**Finding the biaxial strain in the (001) plane that gives MgZn2CdO4 (Amm2) a target volume per atom**

For MgZn2CdO4 (Amm2), we search for the biaxial strain in the (001) plane that gives a volume per atom of 13.64 Å³ within 0.03 Å³, using MACE-MPA-0+D3(BJ) in MACE. The data set contains runs at -2.4, -1.2, 0, +1.2 and +2.4 % only.

At -1.2 %, the first calculation yields 13.55 Å³. The value so far is too low. Since stretching a crystal usually gives it more volume, the search moves to +1.2 %, which gives 13.87 Å³.

A straight line through the two latest runs hits the target at roughly -0.5 %. At 0 %, the nearest available setting, the result is 13.71 Å³. Between -1.2 % and 0 % the result passes the target of 13.64 Å³, but both values stay outside the tolerance and no further setting is available. The best result is 13.71 Å³, at 0 %. A straight line through the two results reaches the target at about -0.5 %.